**Ga2CS (R3m): the strain along [0001] under uniaxial stress that gives the wanted uniaxial stress**

For Ga2CS (R3m), the strain along [0001] under uniaxial stress giving a uniaxial stress of 2.7 GPa (within 0.3 GPa) is determined by a series of PBEsol runs in GPAW. Calculations are available for -2, -1, +1 and +2 % only.

The first calculation, at −1 %, results in −1.6 GPa. So far the value is too low. +1 % is tried next, since more stretching needs more tensile stress. It gives 1.4 GPa. A straight line through the last two runs reaches the target at about +1.9 %. The nearest available setting, +2 %, gives 2.5 GPa. This result lies within the tolerance, so no further runs are made.